## Finding the biaxial strain in the (10-10) plane that gives Ti2NbVN4 (R3m) its wanted strain normal to the plane

Calculations with MACE-MPA-0 in MACE tell us at which biaxial strain in the (10-10) plane the strain normal to the plane of Ti2NbVN4 (R3m) equals -2.391 % within 0.300 %. The available runs use -3, -1.5, +1.5 and +3 %, and nothing lies in between.

Starting at -3 %, we find 3.124 %.

So far the value is too high. We know that a crystal that is stretched in a plane usually gets thinner across it. This points to -1.5 % as the next setting, and it yields 1.502 %.

From a straight line through the last two points, the target lies at about +2.1 %. The nearest setting, +1.5 %, gives -1.361 %.

A linear estimate from the last two runs puts the target near +2.6 %. We run the nearest available setting, +3 %, and obtain -2.564 %.

That is close enough to the target of -2.391 %, and the search ends here.